Among 14 crystals of space group I4/mmm that contain bismuth, one with a density of 10.7 g/cm³, within 0.4 g/cm³, is to be found. Candidates are calculated one at a time with PET-MAD-S 1.6 in UPET. The mean atomic mass of each candidate is already known and is listed below.

```
candidate	mean atomic mass (u)
Si2Bi2O	98
PtBi2	204
AgBi2	175
BaIr2Bi2	188
In3Au8Pd4Bi	160
BaSrBi	145
Ba2Bi	161
Bi2Cl5F	77
Cs2AgBiI2Br4	116
InAu8Pd4Bi3	171
SrLaBi	145
Ca2Bi	96
Bi2SO2	96
Ti3Bi4O12	62
```

Among crystals of space group I4/mmm that contain bismuth, a higher mean atomic mass has mostly gone with a higher density in earlier results. The choice is guided by this.

The first candidate is SrLaBi, with a density of 6.6 g/cm³.

The result is too low, so a crystal with a higher mean atomic mass is taken next: BaIr2Bi2, with 188 u. It gives 11.7 g/cm³.

Linear estimate: a mean atomic mass of about 180 u. Nearest remaining candidate: AgBi2, at 175 u. Result: 10.7 g/cm³.

The crystal sought has been found.